# Reaching a set density in TiAl2 (Pmmn) by changing the biaxial strain in the (001) plane

For TiAl2 (Pmmn), which biaxial strain in the (001) plane brings the density to 3.52 g/cm³, within 0.01 g/cm³? We calculate it with r2SCAN, using VASP 6.6.1. Any run has to use one of -1.5, -0.75, 0, +0.75 and +1.5 %. Settings in between are not available.

We start at 0 % and get 3.44 g/cm³. So far the result is too low. The physics helps here: stretching a crystal usually lowers its density. Following that, we run -1.5 % and obtain 3.52 g/cm³. That lands within the tolerance around the target 3.52 g/cm³, and we stop.